**Searching crystals of two elements for a target longitudinal speed of sound**

This part of the data set looks for a crystal among 14 crystals of two elements whose longitudinal speed of sound is 4.821 km/s, to within 0.200 km/s. Candidates are calculated one after the other with PET-OMAD-S in UPET 0.3.1.

The known mean atomic masses of the candidates are given in the table that follows.

```
candidate            mean atomic mass (u)
Si2Sn (P3m1)                         58.3
Ag3Bi (Cu3Au type)                  133.1
GaN (P4_2/mnm)                       41.9
Pt3Ir (Cu3Au type)                  194.4
Ta3Pt (Pm-3n)                       184.5
ReW (CsCl type)                     185.0
ZnSe (rock salt)                     72.2
LaAg2 (cubic Laves)                 118.2
LiI (wurtzite)                       66.9
SiGe (NiAs type)                     50.4
LuHg (CsCl type)                    187.8
ZnRh (CsCl type)                     84.1
Li2O (antifluorite)                  10.0
BaPb (Cmcm)                         172.3
```

For crystals of two elements, earlier results show that the mean atomic mass and the longitudinal speed of sound mostly move in opposite directions, with a higher mean atomic mass usually meaning a lower longitudinal speed of sound. This pattern guided which candidates were tried.

1. The search begins with Ag3Bi, and the calculation gives 3.165 km/s.
2. The result is too low. A crystal with a lower mean atomic mass is chosen next, namely ZnSe, with 72.2 u, and the calculation gives 4.399 km/s.
3. A straight line through the last two results puts the target at a mean atomic mass of about 51.4 u. Of the candidates left, SiGe comes closest, with 50.4 u, and gives 4.982 km/s.

With this the search ended, since this crystal meets the target of 4.821 km/s, after three runs in total.